This section searches 9 crystals of two elements for a density of 14.82 g/cm³, with a tolerance of 0.20 g/cm³. We compute the density of one candidate after another with optB88-vdW in VASP.

The following table lists the mean atomic mass of each candidate, which is known beforehand.

| candidate | mean atomic mass (u) |
|---|---|
| TiO (WC type) | 31.9 |
| NbIr (P4/mmm) | 142.6 |
| CdS (wurtzite) | 72.2 |
| Na3Bi (P6_3/mmc) | 69.5 |
| TaF3 (ReO3 type) | 59.5 |
| TiCo3 (Cu3Au type) | 56.2 |
| BAs (zinc blende) | 42.9 |
| In2Au (antifluorite) | 142.2 |
| LiHg (CsCl type) | 103.8 |

Within crystals of two elements, a crystal with a higher mean atomic mass mostly also has a higher density, according to earlier results. The choice of the next candidate rests on this.

A first calculation, for TiCo3, returns 8.25 g/cm³.

The value lies below the target. We therefore choose In2Au, with a higher mean atomic mass of 142.2 u, and obtain 9.39 g/cm³.

This result is too low, so we turn to a crystal with a higher mean atomic mass: NbIr, whose mean atomic mass is 142.6 u. It gives 14.72 g/cm³.

The crystal therefore satisfies the condition, and the search stops here.